The question is which pressure brings the volume per atom of Ge2Sb2Te3SeS (Cm) to 28.184 Å³, within 0.300 Å³. Calculations with PET-MAD-S 1.6 in UPET 0.3.1 answer it. Runs are available only at 0, 2, 4 and 8 GPa.

Run 1 at 0 GPa yields 30.214 Å³. The value is too high. Since pressure lowers the volume per atom, the next setting is 2 GPa, which gives 28.119 Å³. This is within tolerance. The search ends.